Adjustment of pressure to reach a prescribed change in volume per atom for Zn6WO8 (Fm-3m)

For Zn6WO8 (Fm-3m), the pressure giving a change in volume per atom of -1.653 % within 0.200 % is located with PET-OMAD-S calculations in UPET. Results can be obtained at 2, 4, 6 and 8 GPa and at no intermediate or additional settings.

A first run is made at 6 GPa, giving -4.356 %. The value is too low. To find which way to go, a run at 8 GPa is made, giving -5.534 %. A straight line through the last two runs reaches the target at about 1.4 GPa. The nearest available setting is 2 GPa, which gives -1.659 %. This is within the tolerance, and the search ends.